### Target volume per atom for Ba2TiPbO6 (P4/mmm): search over the pressure

We search for the pressure that brings the volume per atom of Ba2TiPbO6 (P4/mmm) to 13.998 Å³ ± 0.040 Å³. All runs use r2SCAN in the unnamed plane-wave code. Calculations can be done at 0, 2.5, 5, 7.5 and 10 GPa only.

First run: 5 GPa, giving 13.809 Å³. So far the value is too low. We know that pressure lowers the volume per atom. The search therefore moves to 2.5 GPa and obtains 14.018 Å³. The result meets the target of 13.998 Å³ within the tolerance. The search ends after two runs. By interpolation, a value of exactly 13.998 Å³ corresponds to about 2.74 GPa.